My goal was to find, among 10 films with (11-20) faces, one whose electron affinity comes to 4.345 eV within 0.020 eV. I ran optB86b-vdW calculations in VASP for one candidate at a time. The crystal structures I started from were relaxed with PBEsol.

Here is the band gap for each candidate, taken from earlier calculations:

```
candidate             crystal structure                     film  band gap (eV)
TaAgO3(11-20)                      R-3c                   11.0 Å           1.92
Zn7Al7Sb2P5S7(11-20)                  –  13 Å, Sb at the surface           1.54
SnGeSiC(11-20)                      R3m                    3.7 Å           0.84
Sn2SeS(11-20)                      R-3m                    4.1 Å           1.22
Hg2Pb3Te5(11-20)                      –  11 Å, Hg at the surface           0.24
LiGaTe2(11-20)                      R3m                    8.7 Å           1.03
MgZnO2(11-20)                      P3m1                    6.5 Å           2.24
AlTlAsP(11-20)                     P3m1                    4.1 Å           1.63
CdPbTe2(11-20)                     R-3m                    8.8 Å           0.52
VGaC2(11-20)                        R3m                    9.8 Å           0.56
```

The choice was guided by earlier results on films with (11-20) faces: those with a larger band gap mostly have a smaller electron affinity. First up was Zn7Al7Sb2P5S7(11-20), at 4.046 eV. That was too low. I tried SnGeSiC(11-20) next, with a band gap of 0.84 eV, which is smaller, and found 4.188 eV. Too low. Next I took CdPbTe2(11-20), whose band gap is smaller (0.52 eV), and got 4.340 eV. That makes this the crystal I was after, matching 4.345 eV closely enough.